The task is to find, among 10 crystals that contain hafnium, a crystal whose density is 11.53 g/cm³ within 0.10 g/cm³. The calculations use PBEsol+D4 in VASP. They are done one candidate at a time. The mean atomic mass is available for all candidates:

| candidate | structure | mean atomic mass (u) |
|---|---|---|
| HfO2 | P4_2/nmc | 70 |
| HfO2 | rutile | 70 |
| HfRu3 | Cu3Au type | 120 |
| HfB | rock salt | 95 |
| HfO2 | P2_1/c | 70 |
| Hf2Si | I4/mcm | 128 |
| HfO2 | fluorite | 70 |
| HfC | rock salt | 95 |
| HfO2 | Pca2_1 | 70 |
| HfB2 | P6/mmm | 67 |

The trend holds within crystals that contain hafnium. Earlier results link a higher mean atomic mass to a higher density in most cases. So the mean atomic mass guides the choice.

1. First candidate: HfRu3, with a density of 13.64 g/cm³.
2. Above the target, so we move to a lower mean atomic mass. HfO2 (P4_2/nmc) (70 u) yields 10.91 g/cm³.
3. Below the target, so we move to a higher mean atomic mass. HfB (95 u) yields 11.56 g/cm³.

This crystal is the one sought. The search took three runs.